Among crystals of space group Pm-3m, a crystal with a given volume per atom

One at a time, 13 crystals of space group Pm-3m are calculated with SevenNet-l3i5 in SevenNet until one shows a volume per atom of 10.19 Å³, within 0.30 Å³.

Listed below is the mean atomic mass of every candidate, which is known in advance.

| candidate | mean atomic mass (u) |
|---|---|
| Y3ScS4 | 55 |
| TiAl3N4 | 23 |
| Zr3InN4 | 56 |
| Ti3InN4 | 39 |
| Y3AlN4 | 44 |
| Mn3GaC | 49 |
| Hf3InN4 | 88 |
| GaNi3C | 52 |
| Pt4Se3S | 131 |
| V8CoNi3 | 54 |
| Pt4SeS3 | 119 |
| ScRh3B | 73 |
| LaB6 | 29 |

Since earlier results for crystals of space group Pm-3m show a higher mean atomic mass mostly going with a larger volume per atom, the candidates are chosen accordingly.

To begin with, Hf3InN4 is calculated and yields 12.06 Å³.

Too high a result calls for a lower mean atomic mass, and ScRh3B, with 73 u, gives 14.11 Å³.

Against expectation, ScRh3B led away from the target, so factors besides the mean atomic mass matter. The search continues nonetheless. Since the result is too high, the next candidate has a lower mean atomic mass. This is Ti3InN4, at 39 u, and it gives 10.51 Å³.

Linear estimation from the last two results suggests a mean atomic mass of about 36 u. Nearest among those left is LaB6, with 29 u, which gives 10.25 Å³.

Since this is within the tolerance of the target value, this crystal is the one that was looked for, found after four runs.